This section describes a search among 14 crystals that contain selenium for a band gap of 4.086 eV (tolerance 0.200 eV). Candidates were calculated sequentially with revPBE in PySCF 2.15.1. The structures employed here were taken from earlier relaxations performed with PBE. The candidates and their known mean atomic mass are as follows.

```
candidate           mean atomic mass (u)
EuSe (rock salt)                     115
Hg2SeS (R-3m)                        128
Cd2SeS (P3m1)                         84
Ca2SeSO6 (Pmn2_1)                     29
Cd4SeS3 (Pmm2)                        78
HfSiSe (P4/nmm)                       95
Sc3CuSe2S3 (P-62m)                    50
Cd5TeSe4 (I-4m2)                     101
Sc3CuTeSeS3 (P-6)                     56
Cd2BiAsSe6 (P31m)                     98
Ca4SeCI2 (C2/m)                       63
CaSeO3 (Pnma)                         33
Zn2Pb2Se3S (Pm)                      102
NbAu3Se3S (R3m)                      119
```

The choice of the next candidate draws on earlier results for crystals that contain selenium, in which a higher mean atomic mass was mostly accompanied by a smaller band gap. The calculation for Ca4SeCI2, the first candidate, gives 1.036 eV. As the result falls short of the target, we turned to Ca2SeSO6, whose mean atomic mass is lower (29 u). The calculated value is 4.168 eV. This is the crystal sought, identified after two runs.